## Adjusting pressure to reach a target change in volume per atom in Al2Ga2SbAs3 (Fmm2)

This section reports on a search for the pressure at which Al2Ga2SbAs3 (Fmm2) attains a change in volume per atom of -4.246 %, with a tolerance of 0.200 %. All runs use PET-MAD-S 1.6 in UPET. The runs are restricted to 1, 2, 3 and 4 GPa, and no other settings are available.

The initial run was made at 1 GPa and produced -1.531 %. The first run used the setting at one end of the range, and its value came out too high. That leaves only the settings on one side, so 3 GPa is tried next. It gives -4.287 %. The run at 3 GPa, with -4.287 %, satisfies the target of -4.246 %. In total, two runs were made.